We look for the biaxial strain in the (001) plane that brings the mean nearest-neighbour distance of CaZr3Pb2O9 (P4mm) to 2.109 Å, within 0.001 Å, using PBEsol calculations in Quantum ESPRESSO. Only the settings -1.5, -1, -0.5 and 0 % are available for calculation.

A first calculation at 0 % yields 2.116 Å. The value so far is too high. Since stretching a crystal usually moves its atoms apart, the next run moves to -0.5 %, which gives 2.112 Å.

A linear estimate places the target around -0.88 %. We take the nearest setting, -1 %, and obtain 2.107 Å. Between -1 % and -0.5 %, which are adjacent settings, the result passes through 2.109 Å somewhere, but neither setting lands close enough. -1 % gets nearest, at 2.107 Å. A straight-line estimate places the crossing at about -0.80 %.

The table that follows brings the runs together in the order in which we performed them.

```
strain (%)	mean nearest-neighbour distance (Å)
0	2.116
-0.5	2.112
-1	2.107
```